Finding the right strain along [111] under uniaxial stress for a target density in Ba2ZrMoO6 (Fm-3m)

Using PBEsol in VASP 6.6.1, I looked for the strain along [111] under uniaxial stress at which the density of Ba2ZrMoO6 (Fm-3m) equals 6.80 g/cm³ to within 0.01 g/cm³. The settings available to me were limited to -3.6, -2.4, -1.2 and 0 %.

I began with 0 %, which gives 6.70 g/cm³. So far the value was too low. It is well established that stretching a crystal usually lowers its density, so the next setting to try was -2.4 %, and it gave 6.76 g/cm³. By a straight line through the last two points, the target should lie around -4.0 %. At -3.6 %, the nearest setting, the result is 6.79 g/cm³. That result lies within the tolerance, so three runs were all it took.